## Which pressure gives TiSiPb2O6 (P4/mmm) the mean nearest-neighbour distance we want

This search looks for the pressure that gives TiSiPb2O6 (P4/mmm) a mean nearest-neighbour distance of 2.020 Å, within 0.001 Å. All runs use PBE in VASP. Only a fixed set of settings is available for runs, namely 0, 2.5, 5 and 7.5 GPa.

Our first run is at 0 GPa, with a result of 2.037 Å.

The value so far is too high. Since pressure usually brings the atoms closer together, the next setting to try is 2.5 GPa, and it gives 2.029 Å.

A linear estimate based on the last two runs lands at about 5.3 GPa. The run at the nearest setting, 5 GPa, gives 2.020 Å.

With that, the result is inside the tolerance and no further runs are needed.